The Young's modulus as a criterion for choosing among crystals that contain rhenium

Which of 8 crystals that contain rhenium has a Young's modulus of 97.1 GPa, within 10.0 GPa? The Young's modulus is calculated for one candidate at a time with LDA in SIESTA 5.4.2. For each candidate, the volume per atom is already known from previous calculations. The table below shows these values.

```
candidate,volume per atom (Å³)
ReTeS (R3m),19.69
ReTeS (P6_3mc),19.54
ReMoO6 (P4/mmm),13.20
Nb3ReS8 (R3m),17.50
Re2SeS3 (P3m1),16.97
ReW2O9 (Cmmm),13.28
ReSeS (R3m),17.73
ReSeS (P-3m1),17.53
```

Among crystals that contain rhenium, a larger volume per atom has in earlier results mostly gone together with a lower Young's modulus. The search draws on this tendency. The search starts with ReSeS (P-3m1). The result is 86.5 GPa. The next candidate, Re2SeS3, has a smaller volume per atom of 16.97 Å³, since the last result was too low. It gives 92.2 GPa. The result falls within the tolerance around the target. This crystal is therefore the one looked for, found after two runs.